Which biaxial strain in the (100) plane gives SnO2 (rutile) the wanted density

At which biaxial strain in the (100) plane does the density of SnO2 (rutile) reach 7.02 g/cm³, within 0.01 g/cm³? HISS calculations in the unnamed plane-wave code answer this. No setting other than -0.75, 0, +0.75 and +1.5 % can be run.

At +0.75 %, the first run yields 7.05 g/cm³.

So far the result is too high. Because stretching a crystal usually lowers its density, the search moves to +1.5 %. The result there is 7.02 g/cm³.

That result meets the target of 7.02 g/cm³ within the tolerance. The search stops after two runs.